### Search among crystals of space group I-4m2 for a crystal with a given estimated Vickers hardness

Among 10 crystals of space group I-4m2, we look for one with an estimated Vickers hardness of 4.3 GPa within 0.1 GPa, calculating candidates one at a time with SevenNet-0 in SevenNet. Values of bulk modulus for all candidates, taken from earlier calculations, are as follows.

| candidate | bulk modulus (GPa) |
|---|---|
| In5Sb3P2 | 40.27 |
| In5As2P3 | 52.51 |
| Si2Ge3Sn | 57.50 |
| AlGa2PN2 | 108.80 |
| In2BAs2P | 58.54 |
| In5Sb2P3 | 42.74 |
| Al3As2P | 76.72 |
| In3Sb2P | 39.83 |
| Al3SbAs2 | 60.16 |
| Al5AsP4 | 84.34 |

Previous results for crystals of space group I-4m2 link a higher bulk modulus mostly to a higher estimated Vickers hardness, and the choice is based on this.

First, In5Sb2P3 is calculated, giving 2.2 GPa.

A higher bulk modulus should raise the result, so Al3As2P (76.72 GPa) is calculated next, giving 5.3 GPa.

Linearly, the last two results point to a bulk modulus of about 65.76 GPa. Among the remaining candidates, Al3SbAs2 (60.16 GPa) is closest. It gives 3.8 GPa.

The search stopped without a match. A bulk modulus between 60.16 GPa and 76.72 GPa would be expected from the results and the guiding rule, but no candidate left to try falls in that range. The value closest to it was 3.8 GPa, obtained for Al3SbAs2.